Selection by electron affinity among films with (100) faces that contain oxygen

Target for this search: an electron affinity of 3.89 eV, within 0.20 eV, among 10 films with (100) faces that contain oxygen. The candidates are calculated one by one with LDA in SIESTA. The geometries were not relaxed in these calculations but taken from an earlier relaxation with PBEsol. For each candidate, the band gap is available from earlier work and is summarised here.

```
candidate        crystal structure    film  band gap (eV)
LiNiO2(100)                   C2/m   4.7 Å          0.165
LiMnPO4(100)                   I-4   7.2 Å          1.348
Sr2ScVO6(100)                 I4/m   8.3 Å          1.578
NbGaO4(100)                   C2/m  17.9 Å          3.210
GeO2(100)                   rutile   8.9 Å          1.994
HfO2(100)                   Pca2_1   5.2 Å          3.948
AlNO4(100)                    P2_1   3.9 Å          5.024
Li3Al2GaO6(100)               C2/m   4.3 Å          2.320
SrHfO3(100)                   Pnma   8.6 Å          3.679
ZrO2(100)                 P4_2/nmc  10.8 Å          3.363
```

Previous results for films with (100) faces that contain oxygen point to an opposing tendency, namely that a larger band gap mostly accompanies a smaller electron affinity. This informs the choice. Starting with NbGaO4(100), the result was 4.72 eV. The value lies above the target. The next calculation was for SrHfO3(100), which has a larger band gap (3.679 eV), and the result was 2.29 eV. A linear estimate from the last two results placed the target at a band gap of about 3.370 eV. The nearest candidate left was ZrO2(100) (3.363 eV), which gave 2.67 eV. After three runs, no crystal meeting the condition has been found. The results and the search rule together place the band gap of the wanted crystal between 3.210 eV and 3.363 eV, a range that no remaining candidate occupies. Nearest to the target of 3.89 eV was NbGaO4(100), with 4.72 eV.